Which biaxial strain in the (001) plane gives TiSi (Cmmm) a Fermi velocity of 3.71 ×10⁵ m/s, within 0.06 ×10⁵ m/s? Each run is a PBE calculation in VASP. Calculations can be done at 0, +1.5, +3 and +4.5 % only.

Initial setting 0 % gives 4.30 ×10⁵ m/s.
The first run used a setting at one end of the available range, and its value came out too high. Only settings on one side remain, so the next run uses +1.5 %. It gives 4.12 ×10⁵ m/s.
The last two points put the target near +4.9 % on a straight line. Run at +4.5 %, the nearest available, gives 3.61 ×10⁵ m/s.
The results at +1.5 % and +4.5 % lie on either side of the target. +3 % lies between them and gives 3.89 ×10⁵ m/s.
Neither +3 % nor +4.5 % gives a result within the tolerance, although the target of 3.71 ×10⁵ m/s lies between them and no setting lies between the two. The nearer result comes from +4.5 %: 3.61 ×10⁵ m/s. Interpolating linearly gives roughly +4.0 % for the setting that would hit the target.